At what biaxial strain in the (001) plane does the in-plane stress of Al2O3 (Pna2_1) reach 8.66 GPa, to within 0.90 GPa? This is answered with a series of PBEsol calculations in the unnamed plane-wave code. The workflow supports runs at the following settings only: -2, -1, +1 and +2 %.

The search begins with a run at -2 %. The result is -8.93 GPa. At this point the result is too low. It is known that more stretching needs more tensile stress, so the search moves to -1 %, obtaining -4.36 GPa.

The last two runs, joined by a straight line, point to about +1.8 %. Running at the nearest available setting, +2 %, gives 8.13 GPa. This lies within the tolerance, so the search ends.

A complete list of the runs, in chronological order, is given below.

```
strain (%)  in-plane stress (GPa)
-2                          -8.93
-1                          -4.36
2                            8.13
```